Finding the strain along [100] under uniaxial stress at which NaLuC4 (Cm) reaches a target volume per atom

Calculations with PBE in CP2K are used to find the strain along [100] under uniaxial stress that brings the volume per atom of NaLuC4 (Cm) to 15.672 Å³, within 0.010 Å³. Calculations can be done at -2, -1, 0, +1 and +2 % and at no other setting.

Starting at 0 %, the result is 15.567 Å³. It is known that stretching a crystal usually gives it more volume. With the current value too low, the search continues at +1 %, which yields 15.669 Å³. This agrees with 15.672 Å³ to within the tolerance, and the search is complete.